# Screening crystals that contain tantalum for a target formation energy

Here we search for a formation energy of -0.9378 eV/atom, within 0.0300 eV/atom, among 11 crystals that contain tantalum. Candidates are calculated one at a time with r2SCAN in VASP.

Earlier calculations give the mean nearest-neighbour distance of each candidate, listed in the table below.

<table>
<tr><th>candidate</th><th>mean nearest-neighbour distance (Å)</th></tr>
<tr><td>Ta2NbC3 (P-6)</td><td>2.1640</td></tr>
<tr><td>HfTa2Ge6 (C222)</td><td>2.6762</td></tr>
<tr><td>TaWMo3 (Cm)</td><td>2.7279</td></tr>
<tr><td>Ta2Nb5VN8 (P3m1)</td><td>1.9558</td></tr>
<tr><td>Ta3V2C5 (C2/m)</td><td>2.1346</td></tr>
<tr><td>TaNbV2Ni12 (Fmm2)</td><td>2.4596</td></tr>
<tr><td>Ta4SiC3 (P6_3/mmc)</td><td>2.2651</td></tr>
<tr><td>TiTaNbAl9 (Fmm2)</td><td>2.6976</td></tr>
<tr><td>Ta2Nb3As5 (R-3m)</td><td>2.5917</td></tr>
<tr><td>Ti3TaNb2C6 (P2/m)</td><td>2.1784</td></tr>
<tr><td>Ta3NbN4 (C2/m)</td><td>2.2057</td></tr>
</table>

Earlier results for crystals that contain tantalum show that those with a larger mean nearest-neighbour distance mostly have a higher formation energy. We use this to guide the choice.

Starting with Ta2Nb3As5, we get a formation energy of -0.2301 eV/atom. Since we are above the target, we move to a smaller mean nearest-neighbour distance and try Ta3V2C5, with a mean nearest-neighbour distance of 2.1346 Å. This gives -0.6357 eV/atom. That is too high, so the next candidate should have a smaller mean nearest-neighbour distance: Ta2Nb5VN8, with 1.9558 Å. It gives -0.9544 eV/atom. This lies within the tolerance of the target, so we have found our crystal.